Target band gap: 2.3 eV, within 0.1 eV. Candidates: 10 crystals of space group Pmmm. Calculated one by one, HSE06@PBE, GPAW. Before these runs, all structures were relaxed with PBE. Each candidate's mean atomic mass is already available. Here it is.

| candidate | mean atomic mass (u) |
|---|---|
| Mg3ZnO4 | 25.3 |
| CsSnI2Cl | 108.2 |
| CsCdIF2 | 82.0 |
| HfSi2SnO8 | 40.1 |
| SiGe2SnO8 | 35.0 |
| SrHfSnPbO6 | 68.8 |
| KNaTaNbO6 | 43.2 |
| Rb2Sn2I3Cl3 | 89.5 |
| CsGeI2Cl | 99.0 |
| CsPbI2Cl | 125.9 |

Earlier results on crystals of space group Pmmm: as the mean atomic mass rises, the band gap mostly falls. A higher mean atomic mass usually means a smaller band gap. This guides which candidate to try. First calculation, KNaTaNbO6: 3.7 eV. Over target, so higher mean atomic mass next. Candidate CsCdIF2, mean atomic mass 82.0 u. Result: 3.1 eV. Too high. Next comes CsSnI2Cl, whose mean atomic mass is higher at 108.2 u. Its result is 2.3 eV. This is the one. We stop here.